Looking through crystals that contain antimony for a set value of minimum direct gap

Which of these 15 crystals that contain antimony reaches a minimum direct gap of 2.4 eV, within 0.1 eV? We find out by running SCAN in VASP 6.6.1 on one candidate after another. For the structures, we relied on a prior relaxation with PBE.

The mean atomic mass is already known for every candidate, as listed below.

```
candidate	structure	mean atomic mass (u)
K2NbSbO6	Fm-3m	39
AlGa2Sb2As	Imm2	81
Ta3SbO10	Pm	59
NaSbO3	R-3	39
TaSbO5	Cmcm	55
LiZnSb	P6_3mc	65
Al2SbAs	R3m	63
AgSbS2	R-3m	73
Na5Sb5P6H2	Cm	51
GaAlSb2	R3m	85
YGaSb2	P3m1	101
Al2InSb3	P3m1	89
KSbSe2	P2/c	80
Al5Sb4P	R3m	65
Ga4SbAsP2	Pmm2	67
```

Among crystals that contain antimony, a higher mean atomic mass mostly goes with a smaller minimum direct gap, according to earlier results. That helps us pick the next candidate. The first candidate, AlGa2Sb2As, comes out at 0.1 eV. Since the result is below the target, we pick K2NbSbO6, with a lower mean atomic mass of 39 u. Result: 2.4 eV. This crystal meets the target, and we stop after two runs.